## Target work function within a set of films that contain phosphorus

Among 10 films that contain phosphorus, one is sought whose work function equals 5.76 eV to within 0.03 eV. Calculations with PBE in GPAW 26.7.0 are made for a single candidate at a time. The candidates and their mean nearest-neighbour distance, as obtained in earlier calculations, are tabulated below.

| candidate | crystal structure | film | mean nearest-neighbour distance (Å) |
|---|---|---|---|
| TaNbAsP(010) | Imm2 | 8.5 Å | 2.531 |
| NbPS(001) | Immm | 12.0 Å | 2.464 |
| CrFeBP(100) | Pmn2_1 | 5.1 Å | 2.124 |
| Al4P2S3(11-20) | P-6m2 | 11.3 Å | 2.295 |
| B6P(10-11) | R-3m | 9.5 Å | 1.756 |
| ScP(001) | – | 11 Å, Sc at the surface | 2.617 |
| TaNbP2(010) | Imm2 | 8.4 Å | 2.474 |
| Ti2PBr(11-20) | P-6m2 | 10.1 Å | 2.494 |
| Mn3BP2(100) | – | 8 Å, B at the surface | 2.171 |
| TaNb5P6(010) | Imm2 | 15.1 Å | 2.499 |

Earlier results for films that contain phosphorus show that those with a larger mean nearest-neighbour distance mostly have a smaller work function, and this guides the choice of candidates. The search starts with Mn3BP2(100), which gives 4.77 eV. The value falls short of the target, so the next candidate should have a smaller mean nearest-neighbour distance. B6P(10-11), at 1.756 Å, gives 5.76 eV. This meets the target of 5.76 eV to within tolerance, and the search among the crystals ends.